## Tuning the in-plane stress of SiGe15 (P3m1) by changing the biaxial strain in the (0001) plane

Suppose we need the in-plane stress of SiGe15 (P3m1) to be 1.905 GPa, to within 0.400 GPa. At which biaxial strain in the (0001) plane does that happen? Calculations with PBE in GPAW 26.7.0 can tell us. For this question, the allowed settings are -2.4, -1.2, +1.2 and +2.4 %. A run at any other setting is not possible.

The first calculation, at −2.4 %, gives −4.066 GPa. So far the value is too low. Since more stretching needs more tensile stress, the next setting should lie on the side this points to, so we try +1.2 %. It gives 1.631 GPa. We are now within the tolerance, which ends the search after two runs.